**Choice of strain along [1-100] under uniaxial stress for a target volume per atom of In4Se3S (P3m1)**

The volume per atom of In4Se3S (P3m1) should reach 28.351 Å³, within 0.010 Å³. The strain along [1-100] under uniaxial stress needed for this is found by PBE+D3(BJ) calculations in GPAW. Only the settings -1, -0.5, 0, +0.5 and +1 % are accessible to the calculations.

At 0 %, the first run yields 28.252 Å³. The current value is too low, and stretching a crystal usually gives it more volume. The search therefore moves to +0.5 %, which yields 28.314 Å³.

A straight line through the last two runs reaches the target at about +0.80 %. The nearest available setting, +1 %, gives 28.373 Å³. Settings +0.5 % and +1 % are neighbours, and their results lie on either side of the target, 28.351 Å³. Neither is within tolerance, so no setting qualifies. The closest result is 28.373 Å³, for +1 %, and a straight line between the two reaches the target at about +0.81 %.